Among 13 crystals with the Heusler structure, we look for an elastic constant C44 of 57 GPa, with a tolerance of 4 GPa. The elastic constant C44 is calculated with MACE-MPA-0 in MACE 0.3.16, one crystal after another. The table below lists the volume per atom of each candidate, taken from earlier calculations.

```
candidate  volume per atom (Å³)
Ni2CuSn                   13.33
Ni2AgSn                   14.74
NiAg2Sn                   17.23
Ni2AuSn                   14.78
CsNa2As                   28.65
NbAlMo2                   16.25
VRuGe2                    14.19
MnInCu2                   15.14
LiZn2Ru                   13.81
ZrGaCo2                   13.86
GaNi2Ru                   12.60
TaAlFe2                   12.93
TmInAu2                   21.00
```

Among crystals with the Heusler structure, a larger volume per atom has in earlier results mostly gone with a lower elastic constant C44, and we use this to pick the next candidate.

First we calculate TaAlFe2 and obtain 134 GPa. We need a lower value, so we choose NiAg2Sn with its larger volume per atom of 17.23 Å³. It gives 46 GPa. Linear estimation from the last two results points to a volume per atom of about 16.69 Å³. Next is NbAlMo2, closest at 16.25 Å³, giving 55 GPa. This crystal is the one we were looking for.